Searching among crystals with the wurtzite structure for a chosen band gap

The search here runs through 8 crystals with the wurtzite structure, looking for a band gap of 7.6 eV within 0.2 eV. Each candidate is calculated in turn with PBEsol+D3(BJ), using SIESTA 5.4.2. The table below lists the mean nearest-neighbour distance of each candidate, taken from earlier calculations.

| candidate | mean nearest-neighbour distance (Å) |
|---|---|
| GeC | 1.97 |
| CdTe | 2.78 |
| CuCl | 2.26 |
| BeO | 1.64 |
| AlN | 1.88 |
| GaN | 1.94 |
| BN | 1.56 |
| InN | 2.16 |

Among crystals with the wurtzite structure, a larger mean nearest-neighbour distance has mostly gone together with a smaller band gap in earlier results, and that pattern guides the search. The first candidate is CuCl, and its band gap comes out as 1.1 eV. Below the target, then. Next in line is BeO, chosen for its smaller mean nearest-neighbour distance of 1.64 Å, and it gives 7.6 eV. This is the crystal the search was looking for, found after two runs.